The aim here is to find which of 10 crystals that contain niobium has a density of 7.69 g/cm³ within 0.20 g/cm³, calculating the density with PBEsol in VASP for one candidate at a time.

For every candidate, the table below gives the mean atomic mass, which was known beforehand.

```
candidate,structure,mean atomic mass (u)
NbWSi4,I4_1/amd,65
Ba2NbSnO6,Fm-3m,58
Nb2VN3,I4/mmm,46
TaNbO5,Pm,51
Nb3Tl,Pm-3n,121
NbW3C2N2,Pmm2,87
Ta4Nb2O15,Cm,55
Ti3NbSi8,Cm,38
Zr2NbSiO8,P-4m2,36
NbWSi3Ge,Pm,72
```

Since earlier results for crystals that contain niobium mostly pair a higher mean atomic mass with a higher density, candidates were chosen with this in mind. The first candidate is Ta4Nb2O15, whose density comes out as 7.12 g/cm³. The value is too low, which points to a crystal with a higher mean atomic mass, and Ba2NbSnO6, whose mean atomic mass is 58 u, yields 6.56 g/cm³. Contrary to the rule of thumb, Ba2NbSnO6 takes the value further from the target, which shows that the mean atomic mass does not decide everything, and the search continues. As the result falls short of the target, NbWSi4, with a higher mean atomic mass of 65 u, is calculated next and gives 7.76 g/cm³. That matches 7.69 g/cm³ within the tolerance, so this crystal is the one being looked for.